## How to search crystals of three elements for a target minimum optical phonon frequency

Among 11 crystals of three elements, we look for one whose minimum optical phonon frequency comes to 136.6 cm⁻¹, allowing 8.0 cm⁻¹ either way. We calculate the minimum optical phonon frequency with LDA in GPAW, one crystal at a time.

For each candidate, the bulk modulus is already known from earlier calculations. The table that follows lists them.

| candidate | structure | bulk modulus (GPa) |
|---|---|---|
| NiCu2Hg | P4/mmm | 176 |
| Be2CuAs2 | P-3m1 | 102 |
| Al2CoCu | P4/mmm | 172 |
| V2CO | R-3m | 292 |
| ZrSiS | P4/nmm | 149 |
| TiCoAs | half-Heusler | 194 |
| NbSiC2 | P-4m2 | 206 |
| CdPb2Se3 | P-3m1 | 65 |
| Al2CoRu | P4/mmm | 216 |
| Si2Ge3Sn | P3m1 | 73 |
| GaBP2 | P3m1 | 117 |

Let us use what is already known about crystals of three elements. For these crystals, earlier results show that a higher bulk modulus mostly comes with a higher minimum optical phonon frequency, and this helps us decide which candidate to try. The first candidate is Si2Ge3Sn. Its minimum optical phonon frequency comes out as 49.5 cm⁻¹. Too low, so next comes ZrSiS with a higher bulk modulus of 149 GPa, giving 135.9 cm⁻¹. Because this result is within the tolerance, this crystal is the one we were looking for.